**Finding a crystal with a set mean nearest-neighbour distance among crystals that contain bromine**

Which of 12 crystals that contain bromine has a mean nearest-neighbour distance of 2.73 Å, within 0.02 Å? We calculate the mean nearest-neighbour distance one candidate at a time with PBEsol in VASP 6.6.1.

The mean atomic mass of each candidate is already known and listed below:

```
candidate             mean atomic mass (u)
Na4IBr3O12 (R3)                         33
SrBrF (P4/nmm)                          62
Cs4CaPb3Br12 (Im-3m)                   108
NaAgBrCl (P3m1)                         62
Cd2AsBr (P3m1)                          95
K4HBr3 (P4/mmm)                         50
Rb2Ge2Br3Cl3 (P-4m2)                    66
K2AgMoBr6 (Fm-3m)                       76
Cs2Sn2I3Br3 (Cmmm)                     112
PbBrCl (P4/nmm)                        108
Cs2Sr2BrCl5 (I4/mmm)                    70
KZrPBr2 (P-6m2)                         64
```

Earlier results for crystals that contain bromine show that those with a higher mean atomic mass mostly have a larger mean nearest-neighbour distance. We use this to guide the choice.

1. We start with NaAgBrCl. Its mean nearest-neighbour distance comes out as 2.63 Å.
2. Because the result is too low, Cs2Sr2BrCl5 is calculated next. Its mean atomic mass of 70 u is higher, and it yields 3.05 Å.
3. The linear estimate from the last two results points to a mean atomic mass near 64 u. The nearest remaining crystal is KZrPBr2 (64 u), which gives 2.73 Å.

This is the crystal we were looking for, so the search ends here.